Target: a mean nearest-neighbour distance of 2.5673 Å for AlRu (CsCl type), within 0.0020 Å. Variable: biaxial strain in the (001) plane. Method: r2SCAN in VASP. The available settings are restricted to -2.4, -1.2, 0, +1.2 and +2.4 %.

The first run, at -2.4 %, gives 2.5613 Å. With the result too low, the search turns to the side indicated by physics: stretching a crystal usually moves its atoms apart. Accordingly, 0 % is run next and returns 2.5825 Å. By a linear estimate through the last two points, the target lies at about -1.7 %. The next run uses -1.2 % and yields 2.5714 Å. Between -2.4 % and -1.2 % there is no further setting, and the target of 2.5673 Å lies between their two results. Neither result is within the tolerance. The best available result is 2.5714 Å for -1.2 %. A straight line through both results crosses 2.5673 Å at about -1.7 %.